The aim is to identify, among 15 crystals of space group Pmmm that contain oxygen, a crystal with a volume per atom within 0.07 Å³ of 10.07 Å³. The volume per atom is obtained with rigid-ion Morse in LAMMPS for a single candidate at a time. The mean atomic mass is already known for each candidate and is listed below:

| candidate | mean atomic mass (u) |
|---|---|
| ZrGeO4 | 37.98 |
| ZrSi2SnO8 | 32.84 |
| TiSi3O8 | 21.68 |
| ZrSiGe2O8 | 32.71 |
| ZrTi3O8 | 30.23 |
| Ge3SnO8 | 38.72 |
| TiGe3O8 | 32.81 |
| Ti3GeO8 | 28.69 |
| Mg3ZnO4 | 25.29 |
| SiGeSn6O16 | 44.54 |
| ZrSiO4 | 30.55 |
| Si2GeSnO8 | 31.29 |
| GeSnO4 | 42.56 |
| Zr3TiO8 | 37.46 |
| TiSi2SnO8 | 29.23 |

The selection is guided by a trend found earlier for crystals of space group Pmmm that contain oxygen: those with a higher mean atomic mass tend to have a larger volume per atom.

The search begins with Zr3TiO8. Its volume per atom is calculated to be 10.78 Å³.

This is too high, so a crystal with a lower mean atomic mass is taken next: Si2GeSnO8, whose mean atomic mass is 31.29 u. It gives 9.47 Å³.

According to a linear estimate, a mean atomic mass of approximately 34.12 u should meet the target. The nearest of the remaining crystals is ZrSi2SnO8, whose mean atomic mass is 32.84 u, and the calculation gives 10.44 Å³.

On a linear estimate from the two most recent results, the target corresponds to a mean atomic mass near 32.25 u. The closest remaining candidate is ZrSiGe2O8, at 32.71 u. Its result is 10.07 Å³.

This value agrees with the target of 10.07 Å³ within the tolerance, so this crystal is the one sought.